On the biaxial strain in the (10-10) plane at which Ba3NaN (P6_3/mmc) attains a set mean nearest-neighbour distance

Target: a mean nearest-neighbour distance of 3.0114 Å for Ba3NaN (P6_3/mmc), within 0.0020 Å, reached by adjusting the biaxial strain in the (10-10) plane. Each run is a PET-OMat-S calculation in UPET. Only the settings -3, -2, -1 and 0 % can be used for runs.

A first run at 0 % gives 3.0579 Å. The value so far is too high. Since stretching a crystal usually moves its atoms apart, -2 % was run next. It gave 3.0278 Å. A linear estimate from the last two runs puts the target near -3.1 %. The closest setting available is -3 %, which gives 3.0122 Å. The target of 3.0114 Å is met within the tolerance. The search is complete after three runs.